The question here is at which pressure the mean nearest-neighbour distance of Si3C2 (Imm2) reaches 1.942 Å, within 0.003 Å, and we answer it with PET-MAD-S 1.6 calculations in UPET 0.3.1. The settings open to us are 0, 5, 10, 15 and 20 GPa, and no runs are possible in between.

A first run at 0 GPa comes out at 1.956 Å.

Our current value is too high. Physics points the way here: pressure usually brings the atoms closer together. Following that, we moved to 5 GPa and obtained 1.948 Å.

Drawing a straight line through the last two results puts the target near 8.8 GPa, so we run at 10 GPa, the closest setting available, and get 1.932 Å.

No available setting gives a result within the tolerance. The target, 1.942 Å, falls between what 5 GPa and 10 GPa produce, and these two are neighbours in the range. Of them, 5 GPa comes closest at 1.948 Å. Interpolating linearly between the two results puts the target at roughly 6.9 GPa.